**Which biaxial strain in the (001) plane gives LuInAu2 (Heusler) the in-plane stress we want?**

We want to know at which biaxial strain in the (001) plane the in-plane stress of LuInAu2 (Heusler) comes to 0.9 GPa, allowing 0.2 GPa either way. PBE calculations in GPAW 26.7.0 will tell us. The available runs cover -3, -1.5, +1.5 and +3 %, and no other settings.

The first run, at +3 %, gives 1.9 GPa.

So far the value is too high. Since more stretching needs more tensile stress, the next run uses −1.5 %, which gives −0.7 GPa.

A straight line through the last two runs reaches the target at about +1.3 %. The nearest available setting is +1.5 %, which gives 0.9 GPa.

This lies within the tolerance of the target, so no further runs are needed.

To keep track, every run mentioned above is listed here in the order in which it was made.

\begin{tabular}{lr}
\hline
strain (\%) & in-plane stress (GPa) \\
\hline
3 & 1.9 \\
-1.5 & -0.7 \\
1.5 & 0.9 \\
\hline
\end{tabular}